The search covers 16 crystals that contain zirconium. Target: a formation energy of -1.37 eV/atom, within 0.10 eV/atom. Each candidate is calculated in turn, with LDA in VASP. For every candidate, the mean atomic mass is already known:

| candidate | structure | mean atomic mass (u) |
|---|---|---|
| ZrTi3Ge2 | I4mm | 63.35 |
| ZrZnIr4 | F-43m | 154.25 |
| ZrWGe | Ima2 | 115.90 |
| ZrHf3O8 | P2/m | 62.89 |
| Zr2HfO6 | Immm | 50.77 |
| Zr2SiGeO8 | I-4 | 34.26 |
| ZrTiSi4 | Pmmn | 41.91 |
| ZrV2C3 | I4/mmm | 38.19 |
| ZrSiO4 | I4_1md | 30.55 |
| ZrWN2 | Pmm2 | 75.77 |
| Zr2NiPtSi4 | Pm | 68.57 |
| ZrAgIr4 | F-43m | 161.33 |
| Zr2Pt2SiGe3 | Pmm2 | 102.32 |
| Zr2HfPb3O9 | Cmmm | 75.10 |
| Ba2ZrPdO6 | Fm-3m | 56.83 |
| Zr4Bi5P3 | Pm | 125.23 |

Earlier results cover crystals that contain zirconium. In these, the formation energy is mostly higher where the mean atomic mass is higher. The search uses this as a guide.

1. The search starts with ZrAgIr4. The result is -0.22 eV/atom.
2. The result exceeds the target. So the search moves to a lower mean atomic mass, picking Zr4Bi5P3 (125.23 u). The result is -0.55 eV/atom.
3. Fitting a straight line to the last two points gives a mean atomic mass of about 35.53 u. Zr2SiGeO8, at 34.26 u, is the nearest match left. It yields -3.27 eV/atom.
4. A straight line through the last two results puts the target at a mean atomic mass of about 97.81 u. Of the remaining candidates, Zr2Pt2SiGe3 comes nearest, at 102.32 u. It gives -0.67 eV/atom.
5. The linear estimate calls for a mean atomic mass near 84.00 u. The closest remaining candidate is ZrWN2, with 75.77 u. The result is -1.35 eV/atom.

This is the crystal that was looked for. The search took five runs.